The task is to find, among 9 crystals of three elements, a crystal whose formation energy is -1.29 eV/atom within 0.09 eV/atom. We use LDA in VASP 6.6.1 and calculate one candidate after the other.

We already know the mean atomic mass of all candidates. They are listed below.

| candidate | structure | mean atomic mass (u) |
|---|---|---|
| NaMoO3 | cubic perovskite | 33 |
| Co3NiSi2 | P2_1/m | 49 |
| Si5GeN8 | I-4 | 23 |
| Cu3Au3Sn2 | Amm2 | 127 |
| ScTi6V | P-6m2 | 48 |
| Sc2BN3 | C2/m | 24 |
| LaMgSi | I4_1md | 64 |
| Zn4TeO7 | F-43m | 42 |
| Zr2TiN3 | P-3m1 | 45 |

Among crystals of three elements, earlier results show the formation energy mostly rising with the mean atomic mass: a higher mean atomic mass usually means a higher formation energy. This guides the search.

Starting with ScTi6V, we get a formation energy of 0.10 eV/atom. That is too high, so the next candidate should have a lower mean atomic mass: Si5GeN8, with 23 u. It gives -1.21 eV/atom. We are within the tolerance now, so the search stops here with this crystal after two runs.